This brief records a search for the pressure that brings the electronic permittivity of LiInO2 (I4_1/amd) to 4.42, to within 0.01, using PBEsol as implemented in Quantum ESPRESSO. The admissible settings are limited to 0, 5, 10 and 20 GPa.

The first run, at 0 GPa, gives 4.44. An extreme setting was used for the first run, and the resulting value exceeded the target. The remaining settings all lie on one side of it. Of these, 10 GPa came next and gave 4.39. A linear estimate from the last two results places the target near 4.0 GPa. At 5 GPa, the closest setting available, the value is 4.42. The value is sufficiently close to the target of 4.42, and the search is complete after three runs.